Which of 16 crystals of space group P4mm that contain oxygen has a density of 7.03 g/cm³, within 0.20 g/cm³? Candidates are calculated one after another with SevenNet-l3i5, run in SevenNet. The candidates, with their known mean atomic mass:

```
candidate,mean atomic mass (u)
BaCaZr2O6,46
WTeO6,51
TaNb2AsO10,43
Sr2ZrHfO6,54
Ba2TiSnO6,54
Mg2MnZnO4,29
BaSrTiSnO6,49
PbTiO3,61
BaCaNb2O6,46
CaTaNO2,53
KNbO3,36
HfNbPb2O6,78
YbTiWO6,56
SrCaTi2O6,32
NaNbSb2O6,46
CuBiO2,76
```

The choice was guided by earlier results for crystals of space group P4mm that contain oxygen: where the mean atomic mass is higher, the density is mostly higher as well.

1. A first calculation, for Sr2ZrHfO6, gives 6.17 g/cm³.
2. Too low. Next comes YbTiWO6, whose mean atomic mass is higher (56 u). Result: 7.07 g/cm³.

This crystal is the one sought, and the search ends.